### On the share of Rb replaced by Ag required for a given density of RbCl (rock salt)

The aim was a density of 5.00 g/cm³ for RbCl (rock salt), to within 0.20 g/cm³, by adjusting the share of Rb replaced by Ag. The calculations used PET-OMAD-S in UPET. It should be said that the calculations are restricted to 0, 25, 50, 75 and 100 %.

At 0 %, the calculation gives 2.87 g/cm³. An extreme setting was used first, and the value it produced is too low. The remaining options are all on one side, so the next run is at 25 %, with the result 3.40 g/cm³. Still short of the target, though moving the right way. A run further along, at 50 %, gave 4.03 g/cm³.

A straight line through the last two runs reaches the target at about 88 %. The nearest available setting is 100 %, which gave 5.89 g/cm³. Linearly, the target would be reached at about 76 %. The nearest setting available is 75 %, and it yields 4.87 g/cm³. This lies within the tolerance, so the search ends here.